Search over pressure for a set density in YTaO4 (P-4m2)

Aim: find the pressure at which YTaO4 (P-4m2) has a density of 8.36 g/cm³, within 0.02 g/cm³. The runs use PBEsol in ABINIT. For reference, the available settings are 0, 2.5, 5, 7.5 and 10 GPa, and no others.

Starting at 10 GPa, the result is 8.66 g/cm³.
Current result too high. Physically, pressure raises the density. That points towards 7.5 GPa, which returns 8.56 g/cm³.
The last two runs, joined by a straight line, point to roughly 2.5 GPa. Running at 2.5 GPa, the nearest available, gives 8.36 g/cm³.
This meets the target of 8.36 g/cm³ to within the tolerance, and the search ends.

For the record, every run described above, oldest first:

| pressure (GPa) | density (g/cm³) |
|---|---|
| 10 | 8.66 |
| 7.5 | 8.56 |
| 2.5 | 8.36 |